Calculations with PBEsol in GPAW are used to identify, among 16 crystals that contain silicon, a crystal with a maximum zone-centre phonon frequency without LO shift of 406 cm⁻¹, within 20 cm⁻¹. Candidates are taken one at a time. Earlier calculations give the following values of mean nearest-neighbour distance for the candidates.

<table>
<tr><th>candidate</th><th>mean nearest-neighbour distance (Å)</th></tr>
<tr><td>MnRu2Si (Heusler)</td><td>2.5362</td></tr>
<tr><td>CaSi2 (CdI2 type)</td><td>2.5915</td></tr>
<tr><td>SiGe (Fmmm)</td><td>2.3937</td></tr>
<tr><td>Li2CdSi (Heusler)</td><td>2.7162</td></tr>
<tr><td>ZnSiO3 (R-3c)</td><td>1.7016</td></tr>
<tr><td>Si3C (P-4m2)</td><td>2.0549</td></tr>
<tr><td>Si2GeSn (Pmm2)</td><td>2.4499</td></tr>
<tr><td>Li2SiTe3 (Imm2)</td><td>2.5646</td></tr>
<tr><td>LiInSi (half-Heusler)</td><td>2.6829</td></tr>
<tr><td>SiGe3 (P2_1/m)</td><td>2.4152</td></tr>
<tr><td>Si7Ge (I-42m)</td><td>2.3602</td></tr>
<tr><td>HfSi (rock salt)</td><td>2.6540</td></tr>
<tr><td>HfSiSe (P4/nmm)</td><td>2.6673</td></tr>
<tr><td>Si5Ge (P3m1)</td><td>2.3611</td></tr>
<tr><td>HfSiO4 (Cmmm)</td><td>1.8550</td></tr>
<tr><td>KAlSi (half-Heusler)</td><td>2.8820</td></tr>
</table>

Previous results for crystals that contain silicon show mean nearest-neighbour distance and maximum zone-centre phonon frequency without LO shift varying in opposite directions in most cases, those with a larger mean nearest-neighbour distance having a lower maximum zone-centre phonon frequency without LO shift. This was used to direct the search.

Starting with Si3C, the calculated value is 622 cm⁻¹. The value exceeds the target. The next candidate therefore has a larger mean nearest-neighbour distance: SiGe, at 2.3937 Å, which gives 481 cm⁻¹. A straight line through the last two results puts the target at a mean nearest-neighbour distance of about 2.5739 Å. Of the remaining candidates, Li2SiTe3 comes nearest, with 2.5646 Å, and gives 396 cm⁻¹. As the result lies within the tolerance, the search ended with this crystal.